Which of 14 crystals of two elements has a minimum direct gap of 0.421 eV, within 0.100 eV? The minimum direct gap is calculated with WC in FLEUR, one candidate at a time. The structures come from an earlier relaxation with PBE. The mean atomic mass of every candidate is known beforehand:

```
candidate           mean atomic mass (u)
RuSi (zinc blende)                 64.58
HgTe (P3_121)                     164.09
Al2O3 (C2/m)                       20.39
BP (zinc blende)                   20.89
Si11Ge (P-4m2)                     31.80
GaP (zinc blende)                  50.35
ZrO2 (I4_1/amd)                    41.07
AlP (zinc blende)                  28.98
ZnS (P6_3mc)                       48.72
AlN (zinc blende)                  20.49
WO3 (ReO3 type)                    57.96
MnF2 (rutile)                      30.98
MgO (Pm-3n)                        20.15
TiO2 (rutile)                      26.62
```

In crystals of two elements, as earlier results show, the minimum direct gap mostly falls as the mean atomic mass rises: a higher mean atomic mass goes with a smaller minimum direct gap. This guides the search.

MnF2 is calculated first. The result is 2.186 eV. Too high. The search moves to a higher mean atomic mass and takes RuSi (64.58 u). Its result is 0.432 eV. That matches the target of 0.421 eV, so this is the crystal sought. The search stops here.